We want to find, among 16 crystals of the NiAs type, a crystal whose maximum zone-centre phonon frequency without LO shift is 280 cm⁻¹, allowing 10 cm⁻¹. The maximum zone-centre phonon frequency without LO shift is calculated for one candidate after another with MACE-MPA-0 in MACE. Each candidate's mean atomic mass is known in advance. Here they are.

| candidate | mean atomic mass (u) |
|---|---|
| NiSb | 90.2 |
| CoB | 34.9 |
| PdS | 69.2 |
| AuSn | 157.8 |
| PtPb | 201.1 |
| NiSn | 88.7 |
| PtBi | 202.0 |
| PdSb | 114.1 |
| PtSb | 158.4 |
| FeS | 44.0 |
| NiBi | 133.8 |
| RhTe | 115.3 |
| SmY | 119.6 |
| NiAs | 66.8 |
| FeSb | 88.8 |
| TaS | 106.5 |

For crystals of the NiAs type, earlier results suggest that where the mean atomic mass is higher, the maximum zone-centre phonon frequency without LO shift is mostly lower. That points us toward the next candidate.

First we calculate RhTe and obtain 156 cm⁻¹.

That is too low, so we turn to a crystal with a lower mean atomic mass: PdS, whose mean atomic mass is 69.2 u. It gives 200 cm⁻¹.

We are below the target, so we move to a lower mean atomic mass and take FeS (44.0 u). The result is 273 cm⁻¹.

This is the crystal we were looking for, and the search ends here.